**Finding the share of F replaced by Cl that gives Cs2SiF6 (Fm-3m) the wanted band gap**

Here's a search for the share of F replaced by Cl at which Cs2SiF6 (Fm-3m) has a band gap of 5.13 eV (tolerance 0.20 eV). All runs are PBEsol, done in GPAW 26.7.0. We can only run at 0, 33.3, 50, 83.3 and 100 %, which means the closest match among those is the best we can report.

I started at 100 % and got 3.25 eV.

Since the first run used an extreme setting and its value was too low, the search can only move one way from there. The next run, with 50 %, gave 4.64 eV.

A straight line through the last two runs hits the target at about 32 %. The nearest setting available is 33.3 %, which gives 5.41 eV.

The target of 5.13 eV falls between the results for 33.3 % and 50 %, two neighbouring settings, yet neither one is close enough. 33.3 % comes nearest at 5.41 eV. Interpolating linearly between them puts the target at roughly 39 %.